Which of the crystals that contain sulfur has the wanted minimum direct gap

Task: among 11 crystals that contain sulfur, find one with a minimum direct gap of 1.70 eV, within 0.10 eV. The minimum direct gap is calculated one candidate at a time with PW91 in VASP. Before these calculations, all structures had been relaxed with PBE. The mean atomic mass is already known for every candidate:

```
candidate    structure  mean atomic mass (u)
HfSn3S8           R-3m                  65.9
Zn3SeS2           C222                  56.5
HgSO4           Pmn2_1                  49.4
PbS             P6_3mc                 119.6
PbSO4           Pmn2_1                  50.5
SnS2             Fd-3m                  60.9
SnPb2Se2S         P3m1                 120.5
CaSO4           Pmn2_1                  22.7
Ag3SbS3            R3c                  77.4
CdS        zinc blende                  72.2
ZrSn3S8           R-3m                  58.7
```

The choice rests on earlier results for crystals that contain sulfur. There, the minimum direct gap is mostly smaller where the mean atomic mass is higher.

To begin, CaSO4 was calculated. It gives 5.95 eV. The last result is above the target, so the search moves to a higher mean atomic mass. Ag3SbS3, with 77.4 u, gives 1.53 eV. A straight line through the last two results puts the target at a mean atomic mass of about 75.3 u. Closest among those left is CdS (72.2 u), which gives 1.04 eV. The result for CdS moved away from the target, against the rule of thumb. Mean atomic mass is not all that counts. To bring the value up, the next candidate has a lower mean atomic mass: ZrSn3S8 (58.7 u). It returns 0.74 eV. Mean atomic mass pointed one way, but the result for ZrSn3S8 went the other. The rule of thumb has limits. To bring the value up, the next candidate has a lower mean atomic mass: HgSO4 (49.4 u). It returns 1.71 eV. Done in five runs: this crystal is the one that was looked for.